Which strain along the line at right angles to a shortest lattice vector under uniaxial stress gives GeS (single layer) the required electron affinity

The task is to find the strain along the line at right angles to a shortest lattice vector under uniaxial stress at which the electron affinity of GeS (single layer) reaches 3.43 eV, within 0.01 eV. PBEsol calculations in GPAW provide the answer. The setup permits calculations at -1.2, 0, +1.2 and +2.4 % and at no other settings.

A first calculation at 0 % returns 3.34 eV. The value falls short of the target. A single run gives no direction, so we try -1.2 % next and get 3.28 eV.

The direction is wrong. A run on the other side, at +1.2 %, yields 3.38 eV. From the last two runs, a linear estimate gives about +2.4 %. The closest setting is +2.4 %, and it gives 3.43 eV. This is close enough to 3.43 eV to meet the tolerance, so no further runs follow.